We want the density of Si5Ge3C4 (Pm) to come to 4.02 g/cm³, within 0.01 g/cm³, and ask which biaxial strain in the (100) plane achieves this. The answer comes from r2SCAN calculations in VASP. Only the settings -2.4, -1.2, 0, +1.2 and +2.4 % are open to calculation, and no values in between can be tried.

The first run, at 0 %, gives 4.13 g/cm³. So far the value is too high. Physics gives a clear hint here: stretching a crystal usually lowers its density. Following that hint, we move to +1.2 % and obtain 4.08 g/cm³. The last two points, joined by a straight line, reach the target at about +2.6 %. At +2.4 %, the nearest setting, the result is 4.02 g/cm³. This meets the tolerance, and no further runs are needed.

For reference, every run from the steps above is collected in the following table, in the order in which it was made.

```
strain (%),density (g/cm³)
0,4.13
1.2,4.08
2.4,4.02
```